This search asks which of 13 crystals of two elements has a density of 10.8 g/cm³, within 0.3 g/cm³. We calculate the density with r2SCAN in the unnamed plane-wave code, one candidate at a time. The following table gives the known mean atomic mass for all candidates.

```
candidate         mean atomic mass (u)
In2Pt (Fm-3m)                      142
CuO (Cccm)                          40
PbSe2 (rutile)                     122
BiP (rock salt)                    120
SiGe2 (P-3m1)                       58
HfO2 (P2_1/c)                       70
HfSi (P4/mmm)                      103
HfBe2 (P6/mmm)                      66
CaSe (NiAs type)                    60
Ta3N (I4/mmm)                      139
MoTe2 (C2/m)                       117
LiF (CsCl type)                     13
Cu5Au (P-62m)                       86
```

In earlier results, crystals of two elements whose mean atomic mass is higher mostly show a density that is higher. The choice of candidates relies on this.

For HfSi, the first candidate, the calculation yields 10.0 g/cm³.

The result falls short of the target. We pick MoTe2, with a higher mean atomic mass of 117 u, and obtain 7.2 g/cm³.

Contrary to the rule of thumb, MoTe2 moves the result away from the target, so the mean atomic mass does not tell the whole story. To raise the value, the next candidate is In2Pt, with a higher mean atomic mass of 142 u. It gives 10.7 g/cm³.

That matches the target of 10.8 g/cm³ within the tolerance, and the search ends after three runs.